Task: find the share of S replaced by Te at which the entropy at 298 K of CaS (rock salt) reaches 37 J/(K·mol of atoms), within 1 J/(K·mol of atoms). Calculations use PET-OMAD-S in UPET. The available settings are limited to 0, 25, 50 and 100 %, and no runs are possible in between.

Starting at 100 %, the result is 40 J/(K·mol of atoms).
Setting 25 % was chosen next. The first run, at the end of the available range, had given a value above the target, which leaves only settings on one side. The run with 25 % gives 33 J/(K·mol of atoms).
A straight line through the last two runs reaches the target at about 68 %. The nearest available setting, 50 %, gives 37 J/(K·mol of atoms).
This agrees with the target within tolerance, which ends the search.